Finding the share of P replaced by As that gives GaP (zinc blende) its target band gap

This memo tracks a search: for GaP (zinc blende), what share of P replaced by As brings the band gap to 1.17 eV within 0.07 eV? Each run uses PBE in FLEUR. We can run the calculations at 0, 25, 50, 75 and 100 % and at no other settings.

First up is 0 %, giving 1.59 eV.

Too high at the very first setting, which was already at the edge of the range. So the search can only continue on one side, and 25 % is the next stop. It returns 1.17 eV. Close enough to the target of 1.17 eV, so we are done after two runs.